For SnSeS (Imma), which thickness of a film with (110) faces gives a minimum direct gap of 1.1 eV? A result within 0.1 eV counts. We find out with PBEsol in the unnamed code. Pick from 5.3, 8, 10.6 and 13.3 Å. Those are the only settings we can run.

Our first setting is 10.6 Å. It gives 0.5 eV.

We are below the target, but one run gives no direction. The second run, at 5.3 Å, gives 1.1 eV.

That is within the tolerance, so the search stops here.